I want to know at which pressure the lattice parameter b of HfNb3O8 (Immm) comes to 6.72 Å, within 0.01 Å. To find out, I run r2SCAN calculations in VASP 6.6.1. For this question, I am limited to 0, 3, 6 and 12 GPa.

I start with a run at 0 GPa and obtain 6.81 Å.

My result is too high at this point. Since pressure usually shortens the lattice parameters, the next setting should be 6 GPa. It gives 6.76 Å.

Fitting a straight line through the two latest runs, I estimate 10.8 GPa. At 12 GPa, the closest setting available, the value is 6.72 Å.

This is within the tolerance, so the search ends here.